**Searching among crystals that contain barium for a given formation energy**

The task is to find, among 11 crystals that contain barium, a crystal whose formation energy is -2.93 eV/atom, with a tolerance of 0.10 eV/atom. Each candidate is calculated in turn using PBEsol in GPAW. Each candidate's mean nearest-neighbour distance, known from earlier work of this kind, is given in the table that follows.

```
candidate            mean nearest-neighbour distance (Å)
BaAl9Fe2 (P6/mmm)                                   2.52
BaAlS2F (P4/mmm)                                    2.39
BaCaO2 (P-6m2)                                      2.52
Ba2CaB2O6 (C2/m)                                    1.72
Ba3CdF8 (Pm)                                        2.43
Ba2GeTe3 (P-3m1)                                    3.29
Ba3Zr2TiO9 (P4/mmm)                                 2.20
BaIn2AgPd (I4mm)                                    2.88
BaScSiH (P-6m2)                                     2.50
CsBa2AsBr2 (P-6m2)                                  3.38
Ba2NbSnO6 (I4/m)                                    2.17
```

Within crystals that contain barium, earlier calculations suggest that a larger mean nearest-neighbour distance usually comes with a higher formation energy. That tendency guides which candidate is tried next.

For the first candidate, BaCaO2, the formation energy comes out at -2.63 eV/atom.

As the result lies above the target, the next choice is BaAlS2F, with a smaller mean nearest-neighbour distance of 2.39 Å. It gives -2.08 eV/atom.

Here the rule of thumb fails, as BaAlS2F is further from the target. Since mean nearest-neighbour distance is not all that counts, we proceed with the search. As the result lies above the target, the next choice is Ba2NbSnO6, with a smaller mean nearest-neighbour distance of 2.17 Å. It gives -2.57 eV/atom.

That is too high, so the next candidate is a crystal with a smaller mean nearest-neighbour distance: Ba2CaB2O6, whose mean nearest-neighbour distance is 1.72 Å. It gives -2.91 eV/atom.

That matches the target, -2.93 eV/atom, and the search ends here.